The problem is to find the biaxial strain in the (001) plane at which the mean nearest-neighbour distance of LaAlGe (I4_1md) reaches 2.766 Å, within 0.001 Å. Calculations with revPBE in SIESTA are used to answer it. The search is restricted to the settings at which runs can be performed, namely 0, +1.2, +2.4 and +3.6 %.

We begin at +3.6 %, which yields 2.763 Å. The first run was placed at one end of the range of settings, and its result came out too low. Only settings on one side are left to try, so the search moves to +1.2 %, which gives 2.769 Å. Drawing a straight line through the two most recent points, we expect the target at roughly +2.4 %. The closest setting we can use is +2.4 %. It gives 2.766 Å. This agrees with the target within the tolerance, and the search concludes.